For Cd4Se3S (Pmm2), the task is to find the share of Se replaced by Te at which the volume per atom comes to 27.770 Å³, give or take 0.200 Å³. The runs were done with PET-OMat-S+D3(BJ) in UPET. Since the calculations can only be done at 0, 33.3, 66.7 and 100 %, the question really comes down to which of these settings gets closest.

At 33.3 %, the starting point, the result is 29.160 Å³.

This is above the target. With only one point it is not clear in which direction to move, so I tried 100 % next, which gives 32.042 Å³.

Drawing a straight line through the last two results puts the target at roughly 1 %. The closest setting I could use is 0 %, and it gives 27.774 Å³.

That is close enough to 27.770 Å³, so no further runs were needed.

Below are all the runs described above, listed in the order I made them.

```
share replaced (%)  volume per atom (Å³)
33.3                              29.160
100                               32.042
0                                 27.774
```